Finding a target density of states near the Fermi level among films with (001) faces that contain iron

The aim was to find which of 13 films with (001) faces that contain iron had a density of states near the Fermi level of 1.161 states/eV per atom, within 0.020 states/eV per atom. The density of states near the Fermi level was calculated for one candidate at a time with PBE in GPAW 26.7.0.

Before the search, the mean nearest-neighbour distance of each candidate was already known from earlier calculations:

```
candidate	crystal structure	film	mean nearest-neighbour distance (Å)
Fe(001)	–	10 Å, Fe at the surface	2.452
MnFe2CoNi2(001)	P2/m	6.1 Å	2.442
FeMo2As3(001)	–	10 Å, Fe at the surface	2.452
FeCo4(001)	Immm	18.9 Å	2.449
Fe2NiRu2(001)	–	7 Å, Ru at the surface	2.468
Fe2CuAuSb2(001)	–	8 Å, Sb at the surface	2.707
Cr3Fe2B5(001)	–	7 Å, Fe at the surface	1.941
Fe4Ni(001)	–	7 Å, Fe at the surface	2.451
Fe2Au3(001)	–	10 Å, Fe at the surface	2.744
Mn2Fe2Ni(001)	–	7 Å, Mn at the surface	2.517
Mn2Fe5(001)	–	10 Å, Mn at the surface	2.460
Fe2CoNi(001)	Cmcm	4.1 Å	2.380
Fe3Co2(001)	–	7 Å, Co at the surface	2.417
```

Candidates were chosen using a trend seen in earlier results for films with (001) faces that contain iron, where a larger mean nearest-neighbour distance mostly came with a higher density of states near the Fermi level.

The search began with Fe2CoNi(001), whose density of states near the Fermi level came out as 0.865 states/eV per atom. Being too low, this pointed to a crystal with a larger mean nearest-neighbour distance. The choice was Mn2Fe2Ni(001), with 2.517 Å, and it gave 0.872 states/eV per atom. To raise the value, a larger mean nearest-neighbour distance was needed. Fe2CuAuSb2(001), with a mean nearest-neighbour distance of 2.707 Å, came next and gave 1.046 states/eV per atom. The value fell short of the target, so the search moved to a larger mean nearest-neighbour distance, taking Fe2Au3(001) (2.744 Å). It gave 1.147 states/eV per atom. The value was within the tolerance, so this crystal was taken as the result of the search.